The search looks for the thickness of a film with (001) faces that brings the band gap of SiO2 (P4_12_12) to 5.718 eV within 0.010 eV, using HSE06@PBE calculations in GPAW 26.7.0. All calculations use structures relaxed earlier with PBEsol. Runs are possible only at 5.3, 10.6, 15.8 and 21.1 Å.

The search starts at 10.6 Å with a result of 5.647 eV. The value is too low. With only one run the direction is unknown, so the next run probes 21.1 Å and gives 5.749 eV. With the target between the results at 10.6 Å and 21.1 Å, the run at 15.8 Å gives 5.712 eV. With this result inside the tolerance, the search for 5.718 eV is complete.